Calculations with PBE+D3(BJ) in VASP 6.6.1 determine the biaxial strain in the (100) plane that brings the volume per atom of TaPt3Se8 (P2/m) to 21.21 Å³ within 0.02 Å³. Runs are possible only at 0, +1.2, +2.4 and +3.6 %.

At 0 % the value is 21.09 Å³.

Current value: too low. Because stretching a crystal usually gives it more volume, the search moves to +2.4 % and obtains 21.31 Å³.

A straight line through the last two runs reaches the target at about +1.3 %. The nearest available setting, +1.2 %, gives 21.20 Å³.

The search is complete after three runs, as this result lies within tolerance.